To find which of 10 crystals that contain cadmium has a volume per atom of 15.59 Å³ within 0.60 Å³, we run MACE-MPA-0 calculations in MACE, one candidate at a time. Each candidate's mean atomic mass is known in advance, as the following table shows.

| candidate | structure | mean atomic mass (u) |
|---|---|---|
| MgCd2TeSe2 | Cmc2_1 | 89.1 |
| MgCdCu4Si2Se8 | Pm | 67.4 |
| BeCd5Se3S3 | P3m1 | 75.3 |
| Zn3CdSe4 | Amm2 | 78.1 |
| MgCdTe2 | R3m | 98.0 |
| CaZn2Cd3O6 | P3m1 | 50.3 |
| TiCdTeO2 | P4/mmm | 64.0 |
| CaCdHg6S8 | P-42m | 100.8 |
| SrCdSn2O6 | R3 | 53.3 |
| Mg2ZnCdS4 | Cm | 44.3 |

The choice is guided by earlier results for crystals that contain cadmium: those whose mean atomic mass is higher mostly have a volume per atom that is larger. The search opens with MgCdCu4Si2Se8, and its volume per atom is 22.92 Å³. Since the result is above the target, the next candidate should have a lower mean atomic mass. We pick CaZn2Cd3O6 (50.3 u), which gives 15.61 Å³. That makes it the crystal the search was after, and it ends after two runs.